Finding the share of K replaced by Na that gives K3AuO (Pm-3m) the bulk modulus we want

Here we're looking for the share of K replaced by Na that gives K3AuO (Pm-3m) a bulk modulus of 28.6 GPa, within 0.7 GPa. The calculations are done with PBEsol in VASP 6.6.1. The runs are limited to 0, 16.7, 66.7, 83.3 and 100 %, with nothing in between.

Starting at 83.3 %, we get 31.6 GPa. The value is above the target, but one run doesn't tell us which way to move. At 100 % we get 34.6 GPa. A straight line through the last two runs hits the target at about 67 %. The nearest setting we can use is 66.7 %, which gives 28.6 GPa. This result meets the target within the tolerance, and with three runs made, we're finished.